**Screening crystals of space group P4_2/mnm by their minimum optical phonon frequency**

In this example we ask which of 13 crystals of space group P4_2/mnm has a minimum optical phonon frequency of 128 cm⁻¹, within 4 cm⁻¹. The minimum optical phonon frequency is calculated for one candidate at a time, using r2SCAN in VASP 6.6.1.

Earlier calculations have already given the volume per atom of every candidate. These values are collected in the following table.

```
candidate	volume per atom (Å³)
AlN	10.804
TaO2	11.763
CdO	17.206
GaN	11.960
AlSb	31.075
AlP	21.420
MgO	12.293
InP	27.117
BeO	7.140
GaP	21.334
SnO2	12.145
Ge	25.968
HfO2	12.383
```

Within crystals of space group P4_2/mnm, earlier results show that the minimum optical phonon frequency is mostly lower when the volume per atom is larger. This observation guides the choice that follows. A first calculation is made for Ge. The result is 53 cm⁻¹. The result lies below the target. We therefore turn to CdO, which has a smaller volume per atom of 17.206 Å³, and obtain 31 cm⁻¹. This is a step in the wrong direction, although the rule of thumb suggested otherwise. The volume per atom is clearly not all that counts, as the case of CdO shows. We are below the target, so we look for a smaller volume per atom. The choice falls on AlN, with 10.804 Å³, which gives 130 cm⁻¹. This crystal therefore meets the target of 128 cm⁻¹, and the search is complete. It took three runs.